We want to find, among 9 crystals of space group P4/nmm that contain chlorine, one with a band gap of 2.022 eV (within 0.200 eV). Each candidate is calculated in turn using r2SCAN in GPAW.

Earlier calculations give the mean nearest-neighbour distance for every candidate, listed below.

| candidate | mean nearest-neighbour distance (Å) |
|---|---|
| PbClF | 2.716 |
| SrClF | 2.699 |
| CsLiCl2 | 2.688 |
| BaClF | 2.853 |
| CsAgCl2 | 2.804 |
| CsCuCl2 | 2.645 |
| GeClF | 2.490 |
| PbHCl | 2.631 |
| PbBrCl | 2.905 |

Among crystals of space group P4/nmm that contain chlorine, the earlier results show a trend: a larger mean nearest-neighbour distance mostly comes with a larger band gap. This tells us where to look. I started with CsLiCl2, whose band gap comes out as 5.938 eV. Since the result is too high, I moved to a crystal with a smaller mean nearest-neighbour distance, namely PbHCl (2.631 Å), which gives 2.042 eV. With this result the crystal counts as a match for 2.022 eV, and no further candidates need to be checked.